Searching crystals that contain barium for a target band gap

We screen 13 crystals that contain barium for a band gap of 6.4 eV, with a tolerance of 0.2 eV. Each calculation uses HSE06@PBE in GPAW 26.7.0 and treats a single candidate. Before computing these properties, we relaxed each structure with PBEsol. The mean atomic mass is already known for every candidate, as listed below.

| candidate | structure | mean atomic mass (u) |
|---|---|---|
| Ba3SrSn4O12 | Pmm2 | 58 |
| BaSrPI | R3m | 96 |
| BaZnSO | Cmcm | 63 |
| BaNa4S2I2 | P4/mmm | 61 |
| BaZr2SnO6 | Amm2 | 53 |
| Ba2GeSnF12 | C2/m | 43 |
| BaLa2ZrO6 | P2_1/c | 60 |
| Ba2SrTeO6 | R-3 | 59 |
| BaPbS2 | R-3m | 102 |
| BaLiBi | P6_3/mmc | 118 |
| BaZrS3 | P3m1 | 65 |
| BaLiP | P6_3/mmc | 58 |
| BaLaBiCl8 | C2 | 70 |

Among crystals that contain barium, those with a higher mean atomic mass mostly have a smaller band gap, according to earlier results. The search uses this trend.

BaZrS3 is calculated first. The result is 2.3 eV. The value lies below the target, so we move to a lower mean atomic mass. BaZr2SnO6 has 53 u and gives 4.5 eV. The last two results define a straight line. It meets the target at a mean atomic mass of roughly 43 u. We take Ba2GeSnF12 (43 u), the nearest candidate left, and obtain 7.7 eV. The search ends without a match. The results so far and the search rule place the wanted crystal at a mean atomic mass between 43 u and 53 u. No untried candidate has a mean atomic mass in that range. The closest result was that of Ba2GeSnF12, at 7.7 eV.